### Screening crystals of space group Cm for a target bulk modulus

We look among 13 crystals of space group Cm for one with a bulk modulus of 83.6 GPa, within 10.0 GPa. The candidates are calculated one after the other with SevenNet-0, using SevenNet.

Each candidate's mean nearest-neighbour distance, known from earlier work of this kind, is given in the table that follows.

```
candidate,mean nearest-neighbour distance (Å)
Al3In3SbAs4P,2.504
Hf3Nb3CrN7,2.126
Mg4TeSe3,2.626
MnFeNi,2.403
Ni3Sn2Bi2,2.642
MgZnSe2,2.516
TaAgPt3,2.754
AlIn5Sb6,2.816
Lu2AlGaO6,1.935
Al2GaInSiO8,1.852
Ba3InCdSb4,3.159
CoNi2PtSi8,2.323
MgIn2Cd2SiO8,1.977
```

Earlier results for crystals of space group Cm show that those with a larger mean nearest-neighbour distance mostly have a lower bulk modulus. This guides the choice of the next candidate.

The first candidate is Al2GaInSiO8, whose bulk modulus comes out as 154.5 GPa.

That is too high, so the next candidate is a crystal with a larger mean nearest-neighbour distance: Hf3Nb3CrN7, whose mean nearest-neighbour distance is 2.126 Å. It gives 284.8 GPa.

The result for Hf3Nb3CrN7 moved away from the target, against the rule of thumb, so mean nearest-neighbour distance is not all that counts. The search goes on. As the result lies above the target, the next choice is AlIn5Sb6, with a larger mean nearest-neighbour distance of 2.816 Å. It gives 39.2 GPa.

The last two results, taken on a straight line, point to a mean nearest-neighbour distance of about 2.691 Å. We therefore take Ni3Sn2Bi2, whose mean nearest-neighbour distance of 2.642 Å is nearest, and obtain 84.3 GPa.

Since this agrees with 83.6 GPa, the crystal sought has been found, after four runs.